**InP (zinc blende): the biaxial strain in the (111) plane for a given phonon-limited electron mobility at 300 K**

This search looks for the biaxial strain in the (111) plane that gives InP (zinc blende) a phonon-limited electron mobility at 300 K of 3529.70 cm²/(V s) ± 20.00 cm²/(V s). The runs are made with PBEsol in Quantum ESPRESSO. For the mobility, the bands were fitted to HSE06 in VASP, and the electron–phonon couplings come from a GGA in Quantum ESPRESSO. The available settings are limited to -1.5, -0.75, 0, +0.75 and +1.5 %.

The search starts at +0.75 %. The result is 3817.34 cm²/(V s). The result is too high, and one run cannot show the direction. So the next run is at 0 %, which gives 3660.88 cm²/(V s). A straight line through the last two runs reaches the target near -0.63 %. The nearest available setting is -0.75 %, which gives 3629.69 cm²/(V s). The result is still short of the target, though it moved the right way. The next run, at -1.5 %, gives 3538.75 cm²/(V s). This lies within the tolerance. The search ends after four runs.